Matching a required maximum zone-centre phonon frequency without LO shift within crystals of space group P2_1/m

Which of 12 crystals of space group P2_1/m has a maximum zone-centre phonon frequency without LO shift of 222.73 cm⁻¹, within 10.00 cm⁻¹? We calculate the maximum zone-centre phonon frequency without LO shift one candidate at a time with PET-MAD-S 1.6 in UPET 0.3.1.

Previous calculations provide the following values of mean nearest-neighbour distance for the candidates:

| candidate | mean nearest-neighbour distance (Å) |
|---|---|
| VMoGe4 | 2.56 |
| Si2GeP4 | 2.25 |
| HfTiGe2 | 2.63 |
| Al6Se7 | 2.52 |
| Hf2GeN4 | 1.94 |
| NbWSi4 | 2.62 |
| PdPtSiGe | 2.46 |
| SiGe2P4 | 2.28 |
| Al2CuAu | 2.50 |
| Ti3PtSi4 | 2.47 |
| In2CuSn | 2.75 |
| In6Se7 | 2.72 |

Guided by earlier results for crystals of space group P2_1/m, in which the maximum zone-centre phonon frequency without LO shift is mostly lower where the mean nearest-neighbour distance is larger, the search proceeds accordingly.

For Al2CuAu, the first candidate, the maximum zone-centre phonon frequency without LO shift comes out as 345.83 cm⁻¹. The value is too high. Next comes NbWSi4, with a larger mean nearest-neighbour distance of 2.62 Å, giving 396.23 cm⁻¹. NbWSi4 departs from the rule of thumb, as its result lies further from the target. Factors beyond mean nearest-neighbour distance play a role. Since the value lies above the target, we choose In2CuSn, a crystal with a larger mean nearest-neighbour distance (2.75 Å). It returns 181.54 cm⁻¹. From a straight line through the latest two points, the target corresponds to a mean nearest-neighbour distance of about 2.73 Å. We calculate In6Se7 (2.72 Å), the closest match, and obtain 222.23 cm⁻¹. With the target of 222.73 cm⁻¹ met, this crystal is the one sought, found after four runs.